# Identifying, among crystals that contain yttrium, a crystal with a given elastic constant C12

Which of 15 crystals that contain yttrium comes to an elastic constant C12 of 141.9 GPa, within 4.0 GPa, was determined through successive SevenNet-l3i5 calculations in SevenNet, one candidate per run. Earlier calculations give the volume per atom for each candidate, as shown below.

| candidate | structure | volume per atom (Å³) |
|---|---|---|
| YMg4NbO8 | I-4 | 14.7 |
| YScInN3 | P3m1 | 13.1 |
| YCu2SiGe | I4mm | 16.4 |
| Y2AlGaN4 | P3m1 | 14.8 |
| La2YAlO6 | R-3 | 13.4 |
| LaYCu2Sb4 | P4mm | 24.1 |
| YAlO3 | P3m1 | 12.6 |
| LaGd2YO6 | P3m1 | 14.9 |
| YAlIn2O6 | R3 | 12.2 |
| LuYCu2 | Heusler | 20.2 |
| Na3CaYSe4 | P-43m | 31.5 |
| BaYAs | I4/mmm | 29.3 |
| YAlO3 | R32 | 11.7 |
| YIn | CsCl type | 26.8 |
| YSc2AlO6 | P-6m2 | 12.6 |

For crystals that contain yttrium, earlier calculations indicate that the elastic constant C12 is mostly lower where the volume per atom is larger. The search made use of this.

A calculation for LaYCu2Sb4, the first candidate, yields 52.0 GPa.

The value being too low, the search turns to YAlO3 (R32), which has a smaller volume per atom (11.7 Å³). Its calculated value is 142.2 GPa.

This crystal is therefore the one that was sought, and the search ended there.